Out of 12 crystals that contain copper, we want one whose density comes to 11.490 g/cm³, with a tolerance of 0.200 g/cm³. The density is computed with PET-MAD-S 1.6 in UPET, one candidate after another.

Each candidate comes with a known mean atomic mass, listed below.

| candidate | structure | mean atomic mass (u) |
|---|---|---|
| GaCuTeS | Amm2 | 73.23 |
| SrCu2O3 | Cmmm | 43.78 |
| Nb2CuAuSi4 | P-4m2 | 69.83 |
| InCuAgAu | P3m1 | 120.80 |
| InCuSe2 | P3m1 | 84.08 |
| ZnCu4 | I4/m | 63.91 |
| LaAl3Cu | I4mm | 56.68 |
| CuRh | Cmmm | 83.23 |
| AlCu3 | Cu3Au type | 54.41 |
| ZrAl4Cu | Cmme | 43.78 |
| CaCu2 | I4/mmm | 55.72 |
| Cu3AuPd2Sn6 | R3 | 109.39 |

We can use a trend from earlier results here. For crystals that contain copper, those with a higher mean atomic mass mostly also have a higher density.

The search begins with AlCu3. Its density is 7.460 g/cm³.

To bring the result up, we choose InCuSe2, whose mean atomic mass of 84.08 u is higher. Its result is 5.689 g/cm³.

The result for InCuSe2 breaks the rule of thumb, a reminder that the mean atomic mass is not the only factor. The search continues. Since the result is too low, the next candidate should have a higher mean atomic mass. We take InCuAgAu (120.80 u) and get 11.452 g/cm³.

This crystal meets the target of 11.490 g/cm³ within the tolerance, so we stop after three runs.